The question here is the thickness of a film with (100) faces at which the work function of Sc4AlN5 (C2/m) comes to 3.206 eV, within 0.010 eV. It is answered by calculations with PBE in Quantum ESPRESSO 7.5. Calculations can be done at 4.5, 9.1, 13.6 and 18.2 Å and at no other setting.

The first value, obtained at 13.6 Å, is 3.239 eV.
This is too high, and one run does not show which way to go, so a second run is made at 18.2 Å. It gives 3.209 eV.
This agrees with 3.206 eV to within the tolerance, and the search is complete.